To locate the strain along [010] under uniaxial stress at which Ga2InN3 (Cm) attains a volume per atom of 13.162 Å³ within 0.010 Å³, we performed PW91 calculations in SIESTA 5.4.2 at several settings. The setup permits computations at -3, -2, -1 and 0 %, and no further settings are included in the series.

At 0 %, the starting point of the search, the result is 13.271 Å³.

As the current result is too high and stretching a crystal usually gives it more volume, the search continues on the side this indicates, with -2 %. That run gives 13.138 Å³.

The target lies between the results at -2 % and 0 %, so the next run is made at -1 %, between these two settings. It gives 13.206 Å³.

Between the neighbouring settings -2 % and -1 % the result passes the target of 13.162 Å³, but neither lies within the tolerance, so no setting is found. The nearest is -2 %, which gives 13.138 Å³. A linear interpolation between the two results reaches the target at roughly -1.6 %.